## Finding the shear strain between [010] and [001] that gives NbMoAs4 (P2/m) a chosen mean nearest-neighbour distance

At which shear strain between [010] and [001] does the mean nearest-neighbour distance of NbMoAs4 (P2/m) equal 2.547 Å, within 0.001 Å? Calculations with HSE12s in the unnamed code settle it. Settings are fixed in advance. They are 0, +0.75, +1.5 and +2.25 %, and runs are possible at these only.

At 0 %, the first calculation gives 2.552 Å. The first run used the setting at one end of the range. Its value was too high. Only settings on one side remain. The next run uses +1.5 %. It gives 2.547 Å. This lies within the tolerance. The search took two runs.